The question is which share of O replaced by N gives Mg2ZrO4 (I-42d) a gap between filled and empty levels of 3.62 eV, within 0.20 eV. It is answered by calculations with PBEsol, carried out in the unnamed plane-wave code. Calculations are available only at the following settings: 0, 3.12, 6.25 and 12.5 %.

The first run, at 6.25 %, gives 1.12 eV. This is too low, and one run does not show which way to move, so a second run is made at 0 %. It gives 3.62 eV. That is close enough to 3.62 eV, and no further runs are made. In total two runs were needed.